Which of 12 crystals that contain chromium has a bulk modulus of 186.81 GPa, within 6.00 GPa? The bulk modulus is calculated for one candidate at a time with PET-OMat-S in UPET.

The table below lists the volume per atom for each candidate, taken from earlier calculations.

```
candidate  structure  volume per atom (Å³)
CrPt3Si4          R3                  13.9
TaCr3CN3        P3m1                   9.1
TaNbCrN3        P3m1                  10.1
CrCo2         I4/mmm                  10.7
Cr4W3MoN8      P-3m1                   9.3
Sc2CrFeO6         R3                  11.1
Cr5Fe           Cmmm                  11.5
LaCrFeO4         R3m                  14.3
Ti2CrWC4        R-3m                   9.8
CrCoIrPb       F-43m                  15.7
TaCrN2          Imm2                   9.6
Ta5CrC6         C2/m                  10.9
```

Among crystals that contain chromium, a larger volume per atom has mostly gone with a lower bulk modulus in earlier results, and the choice is guided by this. For Ti2CrWC4, the first candidate, the bulk modulus comes out at 255.67 GPa. With the result above the target, Cr5Fe follows, having a volume per atom of 11.5 Å³, which is larger. Its result is 185.00 GPa. As the value meets the target of 186.81 GPa within the tolerance, the search ends with this crystal.